### Finding the biaxial strain in the (001) plane at which Al6CuPt2 (I4/mmm) reaches a target density

The goal is a density of 6.603 g/cm³ for Al6CuPt2 (I4/mmm), within 0.007 g/cm³, by adjusting the biaxial strain in the (001) plane. The runs below were done with PBE in the unnamed code. Of all the settings one might want, only -0.75, 0, +0.75 and +1.5 % can actually be computed.

The first calculation is at 0 % and yields 6.649 g/cm³.

So far the result is too high, and because stretching a crystal usually lowers its density, the search moves to +0.75 %. That run gives 6.605 g/cm³. That counts as a match for the target, and the search is finished after two runs.